### Finding the strain along [0001] under uniaxial stress that gives HfTiCN (R3m) a chosen mean nearest-neighbour distance

For HfTiCN (R3m), the question is which strain along [0001] under uniaxial stress brings the mean nearest-neighbour distance to 2.198 Å within 0.001 Å. Calculations with PBEsol in the unnamed plane-wave code were used to find out. In practice, runs were possible at the following settings and no others: -1.5, 0, +1.5 and +3 %.

At 0 %, the first calculation gives 2.187 Å. It is known that stretching a crystal usually moves its atoms apart. As the result up to this point was too low, this pointed towards +1.5 %, which gave 2.192 Å. The last two runs, joined by a straight line, point to about +3.3 %. At +3 %, the closest setting to that, the value is 2.198 Å. This meets the target: at +3 % the value is 2.198 Å, after three runs in total.